Which of 9 crystals of four elements has an electronic permittivity of 9.8, within 0.2? We calculate the electronic permittivity for one candidate at a time with r2SCAN in the unnamed code.

Earlier calculations give the band gap for every candidate. These values are collected in the following table.

| candidate | structure | band gap (eV) |
|---|---|---|
| Sr2NbInO6 | Fm-3m | 4.17 |
| Mg2PbTe2Se | Cm | 1.50 |
| MgCdSi2As4 | I-4 | 1.61 |
| Mg2TiGeO6 | C2/m | 2.68 |
| GaIn2Ag3S6 | C2/m | 1.38 |
| CsPH2O4 | P2_1 | 5.97 |
| Li4Zn4As3P | P-43m | 1.37 |
| Sr2NbAlO6 | Fm-3m | 3.50 |
| ZnCdSeS | Pmm2 | 1.46 |

For crystals of four elements, earlier results link a larger band gap to a lower electronic permittivity in most cases. The choice of candidates follows this rule.

The search begins with ZnCdSeS, which gives 6.0.

This is too low, so the next candidate has a smaller band gap: Li4Zn4As3P, with 1.37 eV. It gives 9.8.

This is the crystal the search was looking for.